**Screening crystals that contain aluminium by longitudinal speed of sound**

Among 13 crystals that contain aluminium, we look for a longitudinal speed of sound of 7.56 km/s within 0.20 km/s, computing each candidate with PET-OMat-S in UPET.

Before the search starts, we list the volume per atom of each candidate from earlier calculations.

```
candidate            volume per atom (Å³)
Mn2Al4NiAg (Pmmm)                  13.679
ScAlGa2N4 (Pm)                     12.169
AlGa4As5 (Cm)                      23.765
AlGaInP3 (P3m1)                    22.665
Al4Ni3Ru (P4/mmm)                  12.432
AlBP2 (P3m1)                       16.144
Al4Ni3Pt (Cmmm)                    12.718
Nb2Al3Ni (P6_3/mmc)                15.008
Al6NiCu2Ru3 (Cmmm)                 13.233
BaAl3Cu (I4mm)                     22.196
TiTaAl9Mo (Fmm2)                   15.606
Nb3AlRu2 (P4/mmm)                  16.522
Sc4AlN5 (C2/m)                     10.971
```

Among crystals that contain aluminium, a larger volume per atom has mostly gone together with a lower longitudinal speed of sound in earlier results, and the search makes use of this.

Candidate one is BaAl3Cu, which yields 4.72 km/s. This is too low, so we take a crystal with a smaller volume per atom next: Mn2Al4NiAg, whose volume per atom is 13.679 Å³. It gives 5.87 km/s. To raise the result, we pick Sc4AlN5, whose volume per atom is smaller at 10.971 Å³. The calculation gives 9.66 km/s. The last two results define a line that meets the target at a volume per atom of roughly 12.471 Å³. We choose Al4Ni3Ru, with 12.432 Å³, and get 6.68 km/s. A straight line through the two latest results points to a volume per atom near 12.001 Å³. Of the candidates left, ScAlGa2N4 (12.169 Å³) fits best. It gives 7.67 km/s. The value meets the target of 7.56 km/s within the tolerance, so this crystal is the one we want.